The task is to find the strain along [100] under uniaxial stress at which TiMo2SnS8 (C2/m) has a volume per atom of 19.812 Å³, within 0.010 Å³. The calculations use PBEsol in the unnamed code. Runs are possible only at 0, +0.75, +1.5 and +2.25 %.

A first calculation at 0 % yields 19.541 Å³. So far the value is too low. It is known that stretching a crystal usually gives it more volume. This points to +1.5 % as the next setting. The result is 19.719 Å³. Joined by a straight line, the last two runs reach the target at about +2.28 %. So the next run is at +2.25 %, the nearest setting available. It gives 19.814 Å³. This matches the target of 19.812 Å³ within the tolerance. The search stops here.